Calculations with PET-OMAD-S in UPET are used to find the strain along [100] under uniaxial stress at which the mean nearest-neighbour distance of PtSi (Pnma) comes to 2.417 Å, allowing a deviation of 0.001 Å. It should be understood that results can be obtained solely at -1, 0, +1 and +2 %.

At +1 %, the starting point, the result is 2.421 Å. At this stage the result is too high. It is known that stretching a crystal usually moves its atoms apart, and the search therefore moves to 0 %, where the value is 2.417 Å. The deviation from the target is within the tolerance, and the search ends here.